I ask which of 11 crystals that contain gallium has a band gap of 2.2 eV, within 0.1 eV, and calculate the band gap for one candidate at a time with PBE0 in VASP. Before these calculations I relaxed the crystal structures with a different method, PBEsol. I list the candidates with their mean atomic mass, which is known in advance.

```
candidate     structure  mean atomic mass (u)
Ga6AsP3N2            P1                  51.2
Ga3In3Sb2As4         Cm                  91.4
Ga3Sb2P            Imm2                  80.6
Y2AlGaN4            I-4                  41.3
AlGaIn2As4           Cm                  78.3
Sc2GaInO6         P-3m1                  37.0
Sc3GaIn2N6         P2/m                  43.2
Ga2InP3            P3m1                  57.9
InGaZnO4            R3m                  44.8
ScAl3Ga2N6         C2/m                  29.1
Ga3As2N          Cmc2_1                  62.2
```

The choice is guided by a trend seen earlier for crystals that contain gallium. Where the mean atomic mass is higher, the band gap is mostly smaller.

Ga3Sb2P comes first and gives 1.7 eV. To bring the value up I take AlGaIn2As4, whose mean atomic mass of 78.3 u is lower. It yields 1.6 eV. Contrary to the rule of thumb, AlGaIn2As4 lands further from the target. The mean atomic mass evidently does not decide everything, and the search goes on. Since the result lies below the target, I choose a candidate with a lower mean atomic mass. It is Ga3As2N (62.2 u), and the result is 2.3 eV. With this result the crystal matches the target, and I stop.